For GeC (P3m1), we look for the pressure at which the mean nearest-neighbour distance comes to 1.9496 Å, allowing a deviation of 0.0030 Å. Each run uses PBEsol in GPAW 26.7.0. Calculations are available only at the following settings: 0, 5, 10 and 20 GPa.

A first calculation at 5 GPa returns 1.9649 Å. Physics tells us that pressure usually brings the atoms closer together. With the current value too high, the search moves to 20 GPa, which gives 1.9251 Å. A straight line through the last two runs reaches the target at about 10.8 GPa. The nearest available setting is 10 GPa, which gives 1.9504 Å. Here the result meets the target within the tolerance, and the search is complete after three runs.

The table below lists every run described above, in the order in which it was made.

```json
[
  {"pressure (GPa)": 5, "mean nearest-neighbour distance (Å)": 1.9649},
  {"pressure (GPa)": 20, "mean nearest-neighbour distance (Å)": 1.9251},
  {"pressure (GPa)": 10, "mean nearest-neighbour distance (Å)": 1.9504}
]
```